The task is to find, among 14 crystals that contain selenium, one whose minimum direct gap is 2.696 eV, within 0.070 eV. Candidates are calculated one after another with HSE06@PBE in GPAW 26.7.0. These calculations start from structures that had already been relaxed with r2SCAN.

For each candidate, the mean atomic mass is known in advance:

\begin{tabular}{lrr}
\hline
candidate & structure & mean atomic mass (u) \\
\hline
Zn7HgTe7Se & Pm & 101.90 \\
K3SeO4F & I4/mcm & 31.03 \\
SnPb2Te2Se & Cm & 144.55 \\
Mg3Zn2CdSe3S3 & P31m & 54.10 \\
SrGa2Se4 & Cccm & 77.56 \\
Cd4SeS3 & P-43m & 78.10 \\
SrMoSe4 & I4\_1/a & 83.24 \\
Cd2TeSe & Cm & 107.85 \\
ZnCdSeS & P3m1 & 72.21 \\
Zn2Pb2SeS3 & P3m1 & 90.04 \\
Na2TaNbSe6 & R3 & 79.37 \\
Sn2SeO3 & R-3m & 60.73 \\
Cd2TeSe & P-4m2 & 107.85 \\
Al3GaSe6 & Cm & 62.45 \\
\hline
\end{tabular}

For crystals that contain selenium, earlier results show that the minimum direct gap is mostly smaller where the mean atomic mass is higher. We let this guide the search.

The calculation for Cd2TeSe (P-4m2), our first candidate, gives a minimum direct gap of 1.144 eV. The result is below the target, which points to a crystal with a lower mean atomic mass. For Cd4SeS3, with a mean atomic mass of 78.10 u, the value obtained is 1.763 eV. Drawing a straight line through the two latest results gives a mean atomic mass of about 33.26 u. We take K3SeO4F, at 31.03 u the closest of those left, and get 6.278 eV. Following a straight line through the last two points, we look for a mean atomic mass near 68.37 u. That leads to ZnCdSeS (72.21 u), with a result of 1.671 eV. A linear estimate based on the last two results gives a mean atomic mass of about 63.05 u. The closest remaining candidate, Al3GaSe6 with 62.45 u, gives 1.732 eV. Because the result is too low, Mg3Zn2CdSe3S3 is calculated next. Its mean atomic mass of 54.10 u is lower, and it yields 2.764 eV. After six runs, Mg3Zn2CdSe3S3 turns out to meet the target, with a value of 2.764 eV.